Question: at which share of Ge replaced by C does the lattice parameter a of SiGe (Imm2) reach 3.7610 Å, within 0.0500 Å? Calculations with PBEsol in Quantum ESPRESSO answer it. Runs are available only at 0, 16.7, 66.7, 83.3 and 100 %.

The first run is at 83.3 %. It gives 3.1574 Å.

The value is below the target. With one run the direction is not known, so the second run is at 100 %. Result: 2.8825 Å.

A linear estimate from the last two runs puts the target at about 47 %. The next run is at 66.7 %, the nearest setting. Result: 3.4122 Å.

The last step moved toward the target but stopped short. A run further on, at 0 %, gives 3.9164 Å.

The last two runs, joined by a straight line, point to about 21 %. The closest available setting is 16.7 %, which gives 3.7719 Å.

This meets the target of 3.7610 Å. No further runs.